# Finding the biaxial strain in the (0001) plane that gives VSnS4 (P3m1) a chosen density

The aim is to find the biaxial strain in the (0001) plane for which VSnS4 (P3m1) has a density of 4.237 g/cm³, with a tolerance of 0.007 g/cm³. Each run is a calculation with PBE+D3(BJ) in GPAW 26.7.0. Keep in mind that runs exist for -2.25, -1.5, -0.75 and 0 % only.

We start at 0 %, which gives 4.153 g/cm³.

We know that stretching a crystal usually lowers its density. With the value too low, the next run uses -0.75 % and gives 4.196 g/cm³.

A straight line through the two latest points meets the target at roughly -1.47 %, so the next run is at the nearest available setting, -1.5 %. It yields 4.241 g/cm³.

The target is reached at -1.5 %, where the value is 4.241 g/cm³. That took three runs altogether.